Goal: pick, from 10 crystals of space group Imm2 that contain selenium, a crystal with a band gap of 1.26 eV within 0.05 eV. The band gap comes from TPSS runs in VASP, one candidate at a time. A prior r2SCAN relaxation fixes the structures used here.

Each candidate's mean atomic mass is already known and appears below.

```
candidate    mean atomic mass (u)
Zn5Te4Se                    91.63
Cd3SeS2                     80.05
BiSb3Te4Se2                124.26
Hg5Te4Se                   159.23
Hg5SeS4                    121.02
Zn3TeSeS                    72.46
BiP3Te4Se2                  97.02
Hg3TeSeS                   140.07
Mg2CdWSe6                   81.87
Cd5Te4Se                   115.14
```

For crystals of space group Imm2 that contain selenium, earlier results link a higher mean atomic mass to a smaller band gap in most cases, and the search follows this trend. The first candidate is Cd5Te4Se, with a band gap of 0.74 eV. That is too low, so the next candidate has a lower mean atomic mass: Zn5Te4Se, at 91.63 u. It gives 1.24 eV. That value meets the target, which identifies this crystal and ends the search.